Which of 10 crystals of space group Cmm2 has a band gap of 0.828 eV, within 0.040 eV? Runs with PBE+D3(BJ) in GPAW test one candidate at a time. Table: volume per atom for each candidate, from earlier calculations.

<table>
<tr><th>candidate</th><th>volume per atom (Å³)</th></tr>
<tr><td>ZrTi3N4Cl4</td><td>17.2</td></tr>
<tr><td>ZnSn2O3</td><td>17.1</td></tr>
<tr><td>B2SbN</td><td>14.8</td></tr>
<tr><td>Cu2WSe2S2</td><td>22.1</td></tr>
<tr><td>Ti3SnN4Cl4</td><td>17.3</td></tr>
<tr><td>B2AsN</td><td>13.6</td></tr>
<tr><td>CdSn2O3</td><td>16.8</td></tr>
<tr><td>HfTi3N4Cl4</td><td>17.2</td></tr>
<tr><td>CuSn2O3</td><td>16.5</td></tr>
<tr><td>B2PN</td><td>12.5</td></tr>
</table>

Among crystals of space group Cmm2, a larger volume per atom mostly goes with a larger band gap, according to earlier results. We use this to choose the next candidate.

Start with B2AsN. The run gives 0.168 eV. Too low. So the next candidate has a larger volume per atom. This is Ti3SnN4Cl4, at 17.3 Å³. Result: 1.269 eV. A straight line through the last two results puts the target at a volume per atom of about 15.8 Å³. Of the candidates left, CuSn2O3 comes nearest with 16.5 Å³, and it gives 0.000 eV. A straight line through the last two results puts the target at a volume per atom of about 17.0 Å³. Closest among those left is ZnSn2O3 (17.1 Å³), which gives 0.679 eV. The last result is too low, so the search moves to a larger volume per atom. ZrTi3N4Cl4 (17.2 Å³) gives 0.835 eV. It meets the target of 0.828 eV within the tolerance. The search stops after five runs.